The question is which isotropic strain gives BAs (zinc blende) a shortest interatomic distance of 2.13 Å, to within 0.01 Å, and it is answered by PBE calculations in the unnamed code. Here the available settings are -1, 0, +2.5 and +3 %, and results exist for no others.

The first run, at 0 %, gives 2.08 Å. As the value we have is too low, we use the fact that stretching the lattice lengthens the bonds to decide where to go next. This points to +3 %, for which the calculation gives 2.15 Å. Taking the last two runs as points on a straight line puts the target at roughly +2.14 %. Running at +2.5 %, as near to that as the settings allow, gives 2.13 Å. The result agrees with 2.13 Å to within the tolerance, and no further runs are needed.